The search looks among 12 crystals that contain iron for one with a net spin moment per atom of 0.9 μB ± 0.1 μB. Candidates are calculated one by one with PBEsol in VASP 6.6.1.

For each candidate, the mean nearest-neighbour distance is known from earlier calculations:

<table>
<tr><th>candidate</th><th>structure</th><th>mean nearest-neighbour distance (Å)</th></tr>
<tr><td>MnGaFeBi</td><td>Pmn2_1</td><td>2.55</td></tr>
<tr><td>LiFeAs2O7</td><td>C2</td><td>1.76</td></tr>
<tr><td>TiFe2O5</td><td>Cmcm</td><td>1.91</td></tr>
<tr><td>Ga3Fe3N4Cl4</td><td>Imm2</td><td>2.04</td></tr>
<tr><td>Fe9NiPdPt</td><td>Pm</td><td>2.46</td></tr>
<tr><td>NbFe3</td><td>Fm-3m</td><td>2.52</td></tr>
<tr><td>Fe3Co3Pt2</td><td>P-4m2</td><td>2.56</td></tr>
<tr><td>Mn2Fe3Co3</td><td>R-3m</td><td>2.41</td></tr>
<tr><td>FeCoNiCu</td><td>Pmn2_1</td><td>2.45</td></tr>
<tr><td>Fe8PbSbAs2</td><td>I4mm</td><td>2.45</td></tr>
<tr><td>AlInFe4B4</td><td>Cmmm</td><td>2.02</td></tr>
<tr><td>Fe2CoPt</td><td>P4mm</td><td>2.50</td></tr>
</table>

The search draws on a trend seen earlier for crystals that contain iron: a larger mean nearest-neighbour distance mostly comes with a larger net spin moment per atom.

The search begins with FeCoNiCu, which gives 1.2 μB. Since the value is above the target, the next candidate has a smaller mean nearest-neighbour distance: Mn2Fe3Co3 at 2.41 Å, giving 2.1 μB. The result for Mn2Fe3Co3 departs from the expected trend, which shows that the mean nearest-neighbour distance is only a rough guide. The search proceeds. Since the value is above the target, the next candidate has a smaller mean nearest-neighbour distance: TiFe2O5 at 1.91 Å, giving 0.0 μB. A linear estimate from the last two results points to a mean nearest-neighbour distance near 2.12 Å. The closest remaining candidate is Ga3Fe3N4Cl4, at 2.04 Å, with 0.8 μB. This value matches the target of 0.9 μB within the tolerance, so the search ends with this crystal.